**Finding a crystal with a given lattice thermal conductivity at 300 K among crystals that contain phosphorus**

The aim is to find which of 13 crystals that contain phosphorus has a lattice thermal conductivity at 300 K of 13 W/(m K), within 2 W/(m K). The lattice thermal conductivity at 300 K is calculated with PBEsol in GPAW, one candidate at a time.

The table below gives the transverse speed of sound of each candidate, taken from earlier calculations.

```
candidate	structure	transverse speed of sound (km/s)
Al3As2P	I-4m2	3.55
Ca3PCl3	Pm-3m	3.47
Ca2PCl	R-3m	3.10
ZnAgPS4	I-4	2.19
Al4Sb2AsP	I-42m	3.02
AlInP2	P-4m2	3.20
Al3As2P	P3m1	3.55
CsCdP	P4/nmm	1.75
CaMg2P2	P-3m1	4.29
In2BP3	I-4m2	2.97
AlInP2	R3m	3.20
Al2AsP	P3m1	3.65
KCdP	P4/nmm	2.21
```

In earlier results for crystals that contain phosphorus, candidates with a higher transverse speed of sound have mostly had a higher lattice thermal conductivity at 300 K. This is used here to narrow the choice. Starting with Al3As2P (P3m1), we obtain 47 W/(m K). The result lies above the target, so the next choice is KCdP, with a lower transverse speed of sound of 2.21 km/s. This gives 3 W/(m K). As the result falls short of the target, we turn to a crystal with a higher transverse speed of sound, namely In2BP3 (2.97 km/s), which yields 12 W/(m K). This is the crystal the search was looking for, so no further candidates need to be checked.